We're searching for the strain along [010] under uniaxial stress that gives YScN2 (C2/m) a volume per atom of 12.44 Å³, plus or minus 0.02 Å³, by running PBEsol in VASP 6.6.1 at several settings. Runs exist for -4.5, -3, -1.5 and 0 %. Those are the only settings we can pick from.

We start at 0 % and get 12.77 Å³.

The value so far is too high. We know that stretching a crystal usually gives it more volume, so the next setting should lie on the side that corrects this. That points to -1.5 %, which gives 12.66 Å³.

A straight line through the last two results hits the target at roughly -4.5 %. The nearest setting to that is -4.5 %, which gives 12.43 Å³.

This is close enough to the target of 12.44 Å³, and we can stop.

The runs from the steps above are collected in the table below, in order.

| strain (%) | volume per atom (Å³) |
|---|---|
| 0 | 12.77 |
| -1.5 | 12.66 |
| -4.5 | 12.43 |